## Search over isotropic strain for a target volume per atom of HgSe (zinc blende)

The question addressed is at which isotropic strain the volume per atom of HgSe (zinc blende) reaches 28.0 Å³, within 0.2 Å³. This is answered by LDA calculations in the unnamed plane-wave code. For this question, results can be obtained at -3, -2.5, -2, -1, -0.5, 0, +1, +1.5, +2, +2.5 and +3 % only.

A first run was made at −1 %, giving 27.0 Å³. The result so far is too low. Given that a stretched lattice has more volume per atom, the appropriate next setting is +2 %, and the value obtained with it is 29.6 Å³. According to a straight line through the last two points, the target lies at about +0.15 %. A run at the nearest setting, 0 %, yielded 27.9 Å³. As the target is reached within the tolerance, the search is stopped. Three runs were made in all.